To find the thickness of a film with (11-20) faces that brings the electron affinity of AlH3 (R-3c) to 4.96 eV (within 0.08 eV), I ran a series of revPBE+D3(BJ) calculations in CP2K 2026.2. I took the crystal structures from an earlier relaxation with PBE and did not relax them again. My runs are limited to 4.5, 6.7, 9 and 11.2 Å, with nothing in between.

I started at 4.5 Å and got 3.41 eV. A run at one limit of the range gave a value that is too low. The search can only move inward from there. Next comes 9 Å, with a result of 4.69 eV. That step went the right way but not far enough, so I went further, to 11.2 Å. It gives 4.93 eV. That falls inside the tolerance, and the search took three runs in total.